**Share of Se replaced by S required for a specified formation energy in CaSn3Se4 (Pm-3m)**

At which share of Se replaced by S does the formation energy of CaSn3Se4 (Pm-3m) come to -0.906 eV/atom, within 0.004 eV/atom? Calculations with MACE-MPA-0+D3(BJ) in MACE answer this. The accessible settings are limited to 0, 25, 50, 75 and 100 %.

A first calculation at 75 % returns -0.950 eV/atom. This is below the target. One run does not show which direction to go, so a second run is made at 100 %. It gives -0.977 eV/atom. From a straight line through the two latest results, the target falls at roughly 34 %. The closest available setting is 25 %. It yields -0.915 eV/atom. Continuing in the same direction, the run at 0 % gives -0.904 eV/atom. The result meets the target of -0.906 eV/atom within tolerance. The search ends after four runs. Interpolated between runs, the value would be exactly -0.906 eV/atom at roughly 4.5 %.